# Adjustment of the pressure for a chosen density of Sr3CrN3 (P6_3/m)

Calculations with UPET 0.3.1 at the PET-OMat-S level were used to find the pressure for which the density of Sr3CrN3 (P6_3/m) lies within 0.03 g/cm³ of 4.58 g/cm³. Only a fixed set of settings could be run, namely 0, 2.5, 5 and 10 GPa.

I began at 0 GPa, which gave 4.17 g/cm³. It is known that pressure raises the density. Because the current value was too low, this pointed to 5 GPa as the next setting, and the run there gave 4.58 g/cm³. This falls within the tolerance, and the search was complete.